We look for an effective electron mass of 0.45 mₑ, within 0.03 mₑ, among 14 crystals of four elements. The candidates are calculated one after the other with PBEsol+D3, run in GPAW. These results rest on structures relaxed with PBEsol, which is another method than the one used here. Earlier calculations give the minimum direct gap of each candidate. The table below lists these values.

```
candidate     structure  minimum direct gap (eV)
Na2ZnGeO4        C222_1                    2.754
RbCuH2O2             C2                    2.393
Si2GeSnO8          Cmm2                    2.401
AlGaHgSe4           I-4                    1.352
KCuH2O2              C2                    2.442
MgZnHgTe3          Imm2                    0.691
CsCuH2O2             C2                    2.490
NaCuH2O2             C2                    2.291
Zn3CdSeS3            Pm                    1.505
MgGa4CdO8         F-43m                    2.290
Zn3Cd3SeS5         P3m1                    1.116
Al2InAsP2          P3m1                    1.606
Zn3PbSe2S2         Cmm2                    1.542
Cs2Pb2Br3Cl3      P-4m2                    1.554
```

For crystals of four elements, earlier results suggest a pattern. Where the minimum direct gap is larger, the effective electron mass is mostly larger as well. We let this guide the search.

The search opens with NaCuH2O2, whose effective electron mass turns out to be 1.10 mₑ. That is too high, so next we pick a crystal with a smaller minimum direct gap: Zn3Cd3SeS5, at 1.116 eV. It gives 0.13 mₑ. A straight line through the last two results puts the target at a minimum direct gap of about 1.504 eV. Of the crystals left, Zn3CdSeS3 comes nearest, with 1.505 eV. It gives 0.14 mₑ. Too low. To bring the value up, we move to a larger minimum direct gap. The next candidate is MgGa4CdO8 with 2.290 eV, and it gives 0.24 mₑ. No crystal turned up this time. Taken together, the results and the search rule point to a minimum direct gap between 2.290 eV and 2.291 eV. Yet every candidate still untried lies outside that interval. So the search closes here, and the best result remains that of MgGa4CdO8, with 0.24 mₑ.